Using PBEsol in VASP 6.6.1, candidates among 14 crystals that contain zinc are calculated one by one until one has a formation energy within 0.060 eV/atom of -0.744 eV/atom. The volume per atom of each candidate is known from earlier calculations:

```
candidate   structure  volume per atom (Å³)
KZn2Ga          F-43m                  20.7
Mg2ZnAs2       I4/mmm                  22.9
Mg3ZnO4         P-6m2                  11.1
Zn4CdS5          P3m1                  20.3
Zn3Pb3Se5S       P3m1                  28.1
ZrHfZn6          I4mm                  15.8
ZnCd3TeSe3       Amm2                  28.1
ZnHgSnTe3          Cm                  33.3
Zn2InPO2       I4/mmm                  14.7
ZnCdO2           Pmmn                  11.4
CaZn3O4         Pm-3m                  10.7
HfTiZnPd       P4/mmm                  16.3
Lu6ZnSnC2      P4/mmm                  20.6
MgZn2S3        Pmn2_1                  20.3
```

Guide for the choice: in earlier results for crystals that contain zinc, the formation energy is mostly higher where the volume per atom is larger.

The search begins with CaZn3O4, which gives -1.720 eV/atom.

Since the value is too low, the search moves to a larger volume per atom. The choice is Zn4CdS5 (20.3 Å³), which gives -0.755 eV/atom.

Match found. The search is complete after two runs.